We sought which of 11 crystals of space group P-42m has a density of 5.67 g/cm³, within 0.20 g/cm³, calculating the density one candidate at a time with PBEsol in the unnamed code. Each candidate's mean atomic mass, known in advance, is listed below.

```
candidate,mean atomic mass (u)
HfGe3O8,44
NaInO,51
ZrHf3O8,63
Si14GeSn,37
YAl2InN4,39
LiCuS,34
HfSn3O8,55
Zr3HfO8,48
Sc2Ga5InN8,42
LiTaCu2Se4,79
Ga7InSe8,77
```

Among crystals of space group P-42m, a higher mean atomic mass has mostly gone with a higher density in earlier results, and the choice of candidates is guided by this.

1. The search starts with Si14GeSn, which yields a density of 2.90 g/cm³.
2. Being too low, this led us to a candidate with a higher mean atomic mass, namely HfSn3O8 (55 u), for which the calculation gives 8.12 g/cm³.
3. On a linear estimate from the two most recent results, the target corresponds to a mean atomic mass near 47 u. The closest remaining candidate is Zr3HfO8, at 48 u. Its result is 7.26 g/cm³.
4. As the result is too high, Sc2Ga5InN8 was taken next because of its lower mean atomic mass, 42 u, and it gives 5.51 g/cm³.

With this result, the search has found the crystal it was looking for, after four runs.